Which of 12 crystals of space group P3m1 has a volume per atom of 14.463 Å³, within 0.800 Å³? We calculated the volume per atom with r2SCAN in VASP, one candidate at a time. The table lists the mean atomic mass of each candidate, which was already known.

```
candidate     mean atomic mass (u)
MgHgO2                        64.2
HfV5CN5                       42.9
BaSr2Ti2SnO9                  44.7
Al2GaN3                       27.6
Ga2InBN4                      40.1
GeSnPb4                      170.0
Al3GaIn4N8                    45.1
SiGe4Sn                       72.9
TaMo5N6                       62.1
Ti3Nb3Al2C4                   43.7
YAlN2                         36.0
CsKSn2P2                      78.6
```

For crystals of space group P3m1, earlier results show that the volume per atom is mostly larger where the mean atomic mass is higher. The search made use of this.

The first calculation, for BaSr2Ti2SnO9, gives 12.722 Å³. To raise the result, we chose Al3GaIn4N8, whose mean atomic mass is higher (45.1 u). This gives 13.081 Å³. The value is too low. The next candidate, TaMo5N6, has a higher mean atomic mass of 62.1 u and gives 12.068 Å³. The result for TaMo5N6 runs against the expected trend. So the mean atomic mass does not fully determine the outcome. To raise the result, we chose SiGe4Sn, whose mean atomic mass is higher (72.9 u). This gives 24.236 Å³. The linear estimate for the mean atomic mass is 64.2 u. Among those left, MgHgO2 is closest, at 64.2 u. Its value is 14.434 Å³. The result lies within the tolerance. This crystal is the one sought for a target of 14.463 Å³, found after five runs.